The aim is to find the biaxial strain in the (010) plane at which NbW2Mo3 (C2/m) has a density of 13.093 g/cm³, to within 0.020 g/cm³. I use r2SCAN in VASP. The settings I can compute are limited to -1.6, -0.8, 0, +0.8 and +1.6 %.

My first run is at +1.6 %. It gives 12.648 g/cm³.

The value so far is too low. Since stretching a crystal usually lowers its density, I moved to 0 %, which gives 12.861 g/cm³.

From a straight line through the last two points, the target lies at roughly −1.74 %. I use −1.6 % and get 13.101 g/cm³.

This meets the target within the tolerance, which ends the search after three runs.